Goal: the biaxial strain in the (100) plane that brings the mean nearest-neighbour distance of Al4AsP3 (Pm) to 2.3456 Å, within 0.0020 Å. Each run is a calculation with PET-OMAD-S+D3(BJ) in UPET. For reference, the settings that can be run are -1.5, -0.75, 0, +0.75 and +1.5 %. Values in between cannot be computed directly.

First run: at 0 %, the value is 2.3569 Å. So far the result is too high. It is known that stretching a crystal usually moves its atoms apart. That points to −1.5 % as the next setting, and it gives 2.3401 Å.

The straight line through the two latest points crosses the target at roughly −1.01 %. At −0.75 %, the nearest setting, the value is 2.3491 Å. No setting reaches the target of 2.3456 Å within the tolerance. The neighbouring settings −1.5 % and −0.75 % give results on either side of it, but neither is close enough. The closest is −0.75 %, with 2.3491 Å. A straight line between the two results reaches the target at about −1.04 %.